The target is a density of 4.093 g/cm³ (within 0.020 g/cm³) for CaZn2P2 (P-3m1). Calculations with PBEsol in VASP 6.6.1 locate the required biaxial strain in the (0001) plane. Within this study, simulations are restricted to -3, -1.5, 0, +1.5 and +3 %.

At -3 %, the initial calculation yields 4.360 g/cm³. Physical reasoning sets the next step: stretching a crystal usually lowers its density. As the value is too high, the search continues at -1.5 % and obtains 4.264 g/cm³. Next comes +1.5 %, the setting closest to the linear estimate of about +1.2 %. It gives 4.084 g/cm³. Reaching 4.084 g/cm³ at +1.5 %, the calculation meets the target.